**Searching crystals of space group C2/m that contain oxygen for a wanted volume per atom**

This search covers 13 crystals of space group C2/m that contain oxygen. The target is a volume per atom of 13.475 Å³, within 0.300 Å³. We run PBEsol in VASP for one candidate at a time.

Below is the mean atomic mass of each candidate. These values are already known.

| candidate | mean atomic mass (u) |
|---|---|
| Li2ZnGeO4 | 26.99 |
| In2O3 | 55.53 |
| Co2As2O7 | 34.52 |
| La2YCu3O6 | 54.45 |
| AlFeAs2O6 | 32.87 |
| KCr3O8 | 26.92 |
| Ca2AuO3 | 54.19 |
| Sr2CaTeO6 | 43.89 |
| AlWO4 | 45.80 |
| Al2Ga2SnO8 | 33.85 |
| Ba2CuAg3O4 | 72.58 |
| LaGaAu2O4 | 83.32 |
| BaZrAg2O4 | 63.54 |

For crystals of space group C2/m that contain oxygen, earlier results show that a higher mean atomic mass mostly goes with a larger volume per atom. We use this to pick the next candidate.

1. The search begins with AlFeAs2O6, which gives 10.713 Å³.
2. The result is too low, so we go to a higher mean atomic mass. The next candidate is AlWO4 (mean atomic mass 45.80 u). We get 9.945 Å³.
3. AlWO4 gives a result further from the target. This contradicts the rule of thumb. Other things besides the mean atomic mass matter. We keep searching. Since the result falls short of the target, the next candidate has a higher mean atomic mass. We take BaZrAg2O4 (63.54 u) and find 17.835 Å³.
4. A straight line through the last two results reaches the target at a mean atomic mass of about 53.74 u. The nearest remaining candidate is Ca2AuO3, with 54.19 u. We get 13.584 Å³.

The search ends here, after four runs. This is the crystal we looked for.